Target band gap for GaS (P6_3/mmc): search over biaxial strain in the (0001) plane

The search looks for the biaxial strain in the (0001) plane that brings the band gap of GaS (P6_3/mmc) to 2.14 eV within 0.03 eV, using HSE06@PBE calculations in GPAW 26.7.0. The structures were relaxed beforehand with PBE+D3(BJ). Each run must use one of the following settings: -1.5, 0, +1.5 and +3 %.

The first run, at 0 %, gives 2.27 eV. To find the direction from a result that is too high, a second run is made at −1.5 %, giving 2.40 eV.

Drawing a straight line through the last two runs puts the target at about +1.5 %. The run at +1.5 %, nearest to it, gives 2.15 eV. That is close enough to 2.14 eV, and no further runs are made.